## Target Debye temperature among crystals of space group P4/mmm

We screen 13 crystals of space group P4/mmm for a Debye temperature of 327.2 K, within 10.0 K, calculating one candidate after another with MACE-MPA-0 in MACE.

The mean nearest-neighbour distance of each candidate is known from earlier calculations:

```json
[
  {"candidate": "Sr2ScNbO6", "mean nearest-neighbour distance (Å)": 2.16},
  {"candidate": "PtRhW6", "mean nearest-neighbour distance (Å)": 2.79},
  {"candidate": "Fe5Co3Pt2", "mean nearest-neighbour distance (Å)": 2.53},
  {"candidate": "Li6BiAs", "mean nearest-neighbour distance (Å)": 2.75},
  {"candidate": "Ba4Zr5PbO15", "mean nearest-neighbour distance (Å)": 2.30},
  {"candidate": "Co2RuMo", "mean nearest-neighbour distance (Å)": 2.60},
  {"candidate": "Co2NiPt", "mean nearest-neighbour distance (Å)": 2.57},
  {"candidate": "Sc3AuRu2", "mean nearest-neighbour distance (Å)": 2.79},
  {"candidate": "ZrRuN2", "mean nearest-neighbour distance (Å)": 2.19},
  {"candidate": "Al2CuRh3", "mean nearest-neighbour distance (Å)": 2.56},
  {"candidate": "KHf2BiO6", "mean nearest-neighbour distance (Å)": 2.22},
  {"candidate": "MoTe3O12", "mean nearest-neighbour distance (Å)": 1.91},
  {"candidate": "InAg6Sn", "mean nearest-neighbour distance (Å)": 3.00}
]
```

The choice is guided by earlier results for crystals of space group P4/mmm: where the mean nearest-neighbour distance is larger, the Debye temperature is mostly lower.

1. The first candidate is MoTe3O12, with a Debye temperature of 608.2 K.
2. The result is too high. Next is Co2RuMo, whose mean nearest-neighbour distance is larger (2.60 Å), giving 506.7 K.
3. This is too high, so a crystal with a larger mean nearest-neighbour distance is next: InAg6Sn, at 3.00 Å. It gives 166.8 K.
4. Too low, so we move to a smaller mean nearest-neighbour distance: Li6BiAs, with 2.75 Å, gives 319.9 K.

This lies within tolerance, so this crystal is the one sought.